# Finding the pressure that gives Zr2TiO6 (P-3m1) a chosen lattice parameter a

The question is which pressure brings the lattice parameter a of Zr2TiO6 (P-3m1) to 3.5521 Å, within 0.0040 Å. Calculations with rigid-ion Morse in LAMMPS 22 Jul 2025 answer it. Runs are possible only at 0, 3, 6 and 12 GPa.

At 0 GPa, the first result is 3.5848 Å. The value so far is too high. It is known that pressure usually shortens the lattice parameters. This points to 6 GPa. The run there gave 3.5600 Å.

The direction was right, the step too short. So the search continues to 12 GPa. The result is 3.5378 Å. The search finds no suitable setting. 6 GPa and 12 GPa are adjacent, and 3.5521 Å lies between their results. Both miss the tolerance. The best of the two is 6 GPa, at 3.5600 Å. A linear estimate places the target at about 8.1 GPa.